**Searching films with (100) faces for a target ionisation energy**

We want to find, among 11 films with (100) faces, one with an ionisation energy of 5.46 eV, give or take 0.10 eV. Candidates are calculated one after another with PBE in Quantum ESPRESSO.

Earlier calculations give the following band gaps for the candidates.

\begin{tabular}{lrrr}
\hline
candidate & crystal structure & film & band gap (eV) \\
\hline
YScO3(100) & Pnma & 11.5 Å & 3.421 \\
Al4GaP5(100) & I-4m2 & 5.8 Å & 0.462 \\
Al2CO(100) & Ima2 & 7.9 Å & 0.327 \\
Al2GaAsN2(100) & P2\_1 & 10.3 Å & 1.463 \\
Sc5GaN6(100) & C2/m & 20.3 Å & 0.240 \\
HfGeO4(100) & I-4m2 & 3.9 Å & 3.088 \\
ScAlAsP(100) & Pmn2\_1 & 6.1 Å & 0.867 \\
AlGa2SbP2(100) & I-4m2 & 8.1 Å & 0.668 \\
ZrTiO4(100) & Pmn2\_1 & 3.9 Å & 4.148 \\
MgZn4Te4Se(100) & Imm2 & 4.4 Å & 1.893 \\
LaNbSi2O8(100) & I-4m2 & 10.4 Å & 2.379 \\
\hline
\end{tabular}

For films with (100) faces, previous results suggest that the ionisation energy is usually higher when the band gap is larger. This steers the search. For LaNbSi2O8(100), the first candidate, the calculated ionisation energy is 6.91 eV. Since the value is too high, a crystal with a smaller band gap comes next. That is AlGa2SbP2(100), at 0.668 eV, and it yields 4.74 eV. The linear estimate from the last two results is a band gap of about 1.236 eV. The closest remaining candidate is Al2GaAsN2(100), at 1.463 eV, which gives 5.37 eV. This is the crystal in question, found after three runs.